To find a crystal with a volume per atom of 16.49 Å³, within 0.80 Å³, candidates from a set of 11 crystals of three elements are calculated one by one. The calculations use PBE in VASP.

The search uses the mean atomic mass of each candidate, already known and given in this table.

| candidate | mean atomic mass (u) |
|---|---|
| Na3I2Cl (P-3m1) | 60 |
| TbNi4C (P6/mmm) | 68 |
| B4PN3 (Pm-3m) | 15 |
| FeNi2Ir (P-3m1) | 91 |
| Si5Ge6Sn (P3m1) | 58 |
| Ba2Mn3Ge (Pmc2_1) | 85 |
| HoCoSi (Pnma) | 84 |
| Sc2BN3 (Immm) | 24 |
| SrCo8P5 (Pmmn) | 51 |
| B2PN (R3m) | 17 |
| Al4CuRu (P4/mmm) | 45 |

Within crystals of three elements, previous results show a link between the two properties: a higher mean atomic mass mostly means a larger volume per atom. The next candidate is chosen with this in mind. The search starts with B4PN3, whose volume per atom turns out to be 6.99 Å³. The last result is too low, so a crystal with a higher mean atomic mass is next: Al4CuRu, whose mean atomic mass is 45 u. It gives 16.84 Å³. With this result the search is complete. It took two runs in total.